**Search for the biaxial strain in the (001) plane at which CuRh2Sn (Heusler) reaches a given volume per atom**

For CuRh2Sn (Heusler), the biaxial strain in the (001) plane is varied until the volume per atom comes to 14.826 Å³ within 0.020 Å³. Runs use SIESTA with PBEsol. Only the settings 0, +1.2, +2.4 and +3.6 % are available for runs.

A first run at 0 % yields 14.582 Å³.

So far the value is too low. Given that stretching a crystal usually gives it more volume, +1.2 % is run next and produces 14.695 Å³.

A straight line through the last two runs reaches the target at about +2.6 %. The nearest available setting, +2.4 %, gives 14.824 Å³.

The tolerance is met, which completes the search after three runs.